### Setting the volume per atom of MgCdSeS (P3m1) by adjusting the biaxial strain in the (0001) plane

Question: for which biaxial strain in the (0001) plane is the volume per atom of MgCdSeS (P3m1) equal to 26.176 Å³, within 0.030 Å³? I settle it with calculations at the PET-MAD-S 1.6 level in UPET. I can only carry out calculations at -0.75, 0, +0.75 and +1.5 % and at no other setting.

A first run at -0.75 % yields 25.549 Å³.

The result is too low. I know that stretching a crystal usually gives it more volume, so the next setting is 0 %. It gives 25.732 Å³.

From the last two points, a straight line gives roughly +1.82 %. The closest setting I can use is +1.5 %, and it gives 26.162 Å³.

This is within the tolerance, so the search ends here after three runs.